Using PET-OMat-S in UPET 0.3.1, we will search for the biaxial strain in the (0001) plane at which the volume per atom of Al (P6_3/mmc) comes to 16.82 Å³, allowing a deviation of 0.03 Å³. In this tutorial, the only settings we can run are 0, +1, +2 and +3 %.

Starting at +1 %, the result is 16.60 Å³.
So far the value is too low. Since stretching a crystal usually gives it more volume, the next setting should lie on the side this points to, so we try +3 %. It gives 16.95 Å³.
Using a straight line through the two latest results, the estimate is about +2.3 %. The closest setting we can use is +2 %, and it yields 16.80 Å³.
That is within the tolerance of the target, so the search is finished.